The aim was to identify the share of S replaced by Se at which ZnS (zinc blende) has a volume per atom of 20.062 Å³, within 0.200 Å³. To this end, PBEsol calculations were carried out with VASP. Only the settings 0, 25, 50, 75 and 100 % could be sampled in the calculations.

A first run at 50 % gave 20.782 Å³. The value was too high. To establish the direction of the change, a further run was carried out at 25 %, which gave 20.000 Å³. The target of 20.062 Å³ is thus met within the tolerance, and the search was concluded after two runs.